For 8 crystals of space group P4mm that contain ruthenium, r2SCAN calculations in GPAW determine the Fermi velocity one crystal at a time until one matches 3.515 ×10⁵ m/s within 0.060 ×10⁵ m/s. Each candidate already has a mean nearest-neighbour distance from earlier calculations. The table collects these values.

```
candidate  mean nearest-neighbour distance (Å)
TiTaAlRu                                2.7017
TiTaCuRu                                2.6471
TaAlRhRu                                2.6239
NbAlRhRu                                2.6193
TiAlNiRu                                2.5682
NbAlNiRu                                2.5770
TiTaCoRu                                2.6460
TaAlNiRu                                2.5854
```

This trend holds for crystals of space group P4mm that contain ruthenium in earlier results: as the mean nearest-neighbour distance gets larger, the Fermi velocity mostly gets lower. It guides which candidate comes next.

First, we calculate TiTaCuRu and obtain 2.739 ×10⁵ m/s. Too low, so we choose TaAlNiRu, whose mean nearest-neighbour distance is smaller at 2.5854 Å. Its result is 3.560 ×10⁵ m/s. This crystal reaches the target of 3.515 ×10⁵ m/s within the tolerance, and the search stops.